# Finding the strain along [001] under uniaxial stress that gives Ni2Pd2Si3Ge (Pm) a chosen mean nearest-neighbour distance

At what strain along [001] under uniaxial stress does the mean nearest-neighbour distance of Ni2Pd2Si3Ge (Pm) reach 2.3556 Å, within 0.0004 Å? Calculations with PBE in VASP 6.6.1 answer this. Runs are possible only at -1.5, -0.75, 0, +0.75 and +1.5 %.

At 0 %, the result is 2.3576 Å. Current value: too high. Because stretching a crystal usually moves its atoms apart, we move to -1.5 %. Result: 2.3533 Å. Assuming a straight line through the last two runs, the target falls at about -0.70 %. The nearest setting, -0.75 %, gives 2.3554 Å. This is within the tolerance. The search ends.